**Finding the strain along [010] under uniaxial stress at which ZnHgS2 (Cm) has the desired transverse strain**

The question is at which strain along [010] under uniaxial stress the transverse strain of ZnHgS2 (Cm) reaches 0.74 %, within 0.10 %. I answered it with Stillinger-Weber calculations in LAMMPS. Calculations can only be done at -3, -1.5, +1.5 and +3 %.

I started at -3 %, which gives 1.02 %. So far the value is too high. The next setting follows from the fact that a crystal that is stretched in one direction usually shrinks across it, which points to -1.5 %. Its result is 0.50 %. There is no setting between -3 % and -1.5 %, and the target of 0.74 % sits between their results without either being within the tolerance. The closest is -1.5 %, giving 0.50 %. A linear estimate for the target is about -2.2 %.